The density of states near the Fermi level of crystals that contain tantalum: a targeted screening

Which of 8 crystals that contain tantalum has a density of states near the Fermi level of 0.44 states/eV per atom, within 0.01 states/eV per atom? We calculate the density of states near the Fermi level one candidate at a time with r2SCAN in VASP 6.6.1. Before these calculations, the structures had been relaxed with PBE. The mean atomic mass is already known for every candidate and is listed in the table below.

```
candidate          mean atomic mass (u)
TaMoN (R3m)                        97.0
TaNbC (P3m1)                       95.3
HfTa2Nb2C5 (R-3m)                  78.6
TaVAsP (Imm2)                      84.4
TaMo3 (Cmmm)                      117.2
TaWN2 (P-6m2)                      98.2
HfTaW4 (F-43m)                    182.5
TiTaSiGe (Pmmn)                    82.4
```

For crystals that contain tantalum, earlier results indicate that the density of states near the Fermi level is mostly higher where the mean atomic mass is higher, and the search made use of this.

1. We begin with TaNbC, which gives 0.25 states/eV per atom.
2. With the result too low, the search moves to TaMo3, whose mean atomic mass of 117.2 u is higher, and obtains 0.44 states/eV per atom.

This is the crystal that was sought, and the search ends here.